Which of 14 point defects in crystals that contain zinc has a change in volume per atom of -0.78 %, within 0.10 %? The candidates were calculated one at a time with CHGNet 0.3.0 in the chgnet package to answer this. Earlier calculations give the distance to the site's neighbours of every candidate, and these values are collected in the following table.

| candidate | crystal structure | defect | mean distance to neighbours (Å) |
|---|---|---|---|
| Mg4ZnO5 | C2/m | 8.33% Li | 2.1765 |
| ZnAu3 | Cmce | 4.17% In | 2.9721 |
| ZnCu4 | I4/m | 25% Au | 2.6489 |
| ZnSiN2 | R3m | Cu-doped, −1% biaxial strain in the (0001) plane, cell of 28 atoms | 1.9980 |
| MnZn5Se6 | Pmm2 | Bi-doped, cell of 24 atoms | 2.7755 |
| CaZnO2 | P3m1 | 4.17% Cl | 2.4617 |
| ZnAl2S4 | I-4 | 10% Ge | 2.2973 |
| Zn5HgTeS5 | P3m1 | Li-doped, cell of 36 atoms | 2.4246 |
| Mg2Zn2SeS3 | P3m1 | 16.7% Sb, +1.6% biaxial strain in the (0001) plane | 2.7160 |
| ZnAl6SnN8 | Pm | O-doped, cell of 32 atoms | 2.0373 |
| Zn2CuAs2O8 | P-1 | 6.25% N | 1.7477 |
| MgZnMo2O8 | P2 | Ta-doped, cell of 24 atoms | 1.9313 |
| MgZnF4 | Cmmm | Li-doped, cell of 24 atoms | 2.0921 |
| Mg5Zn2O7 | R-3m | 6.67% Li | 2.1888 |

For point defects in crystals that contain zinc, previous results indicate that the change in volume per atom is mostly larger when the distance to the site's neighbours is larger, and the search made use of this.

The search begins with ZnAu3 with 4.17% In, which gives a change in volume per atom of 1.35 %.

To bring the value down, the search moves to a smaller distance to the site's neighbours and takes Li-doped Zn5HgTeS5 (2.4246 Å), which gives 0.01 %.

Drawing a straight line through the last two points gives a distance to the site's neighbours of roughly 2.1018 Å for the target, and the nearest remaining candidate, Li-doped MgZnF4 (2.0921 Å), yields -0.77 %.

That matches -0.78 % within the tolerance, so this crystal is the one being looked for.